## Screening crystals of three elements for a wanted elastic constant C44

Among 11 crystals of three elements, we search for one with an elastic constant C44 of 87 GPa within 6 GPa, calculating each candidate separately with PET-OMAD-S in UPET.

For each candidate, the volume per atom was already available from earlier calculations:

| candidate | structure | volume per atom (Å³) |
|---|---|---|
| TiAl2Cu | R3m | 14.832 |
| BaNaAs | P-6m2 | 30.168 |
| CaBe2As2 | P-3m1 | 17.268 |
| Ag2W3O9 | P-3m1 | 12.381 |
| CuSn4As3 | P-6m2 | 22.765 |
| ZrTaAl2 | P4/mmm | 17.462 |
| MgSc2S4 | spinel | 21.149 |
| HfNb4N5 | I4/m | 10.759 |
| Nb4VC5 | R-3m | 10.568 |
| InMo3Te3 | P6_3/m | 24.693 |
| AlInP2 | P-4m2 | 22.765 |

The next candidate was chosen using a trend from earlier results for crystals of three elements: a larger volume per atom mostly goes with a lower elastic constant C44.

Starting with MgSc2S4, the calculated elastic constant C44 is 30 GPa.

Because this is too low, we move to a smaller volume per atom and calculate TiAl2Cu, whose volume per atom is 14.832 Å³. This gives 53 GPa.

Too low, so a crystal with a smaller volume per atom is tried: HfNb4N5, at 10.759 Å³, which gives 88 GPa.

HfNb4N5 reaches the target with 88 GPa, and the search stops after three runs.